Calculations in Quantum ESPRESSO with PBE+D3(BJ) are used here. They should find the strain along [110] under uniaxial stress at which MgO (rock salt) reaches a band gap of 4.716 eV, within 0.010 eV. We may pick from -1.5, -0.75, 0, +0.75 and +1.5 %. No other setting can be run.

At -0.75 %, the first run gives 4.820 eV.

Too high, then. With one run, the direction is not yet clear. We try 0 % next and get 4.800 eV.

That step went the right way, but not far enough. So +1.5 %, further on, comes next. It gives 4.634 eV.

By a straight line through the last two points, the target lies at about +0.76 %. The run at +0.75 %, the nearest setting, gives 4.717 eV.

It meets the tolerance. In total the search took four runs.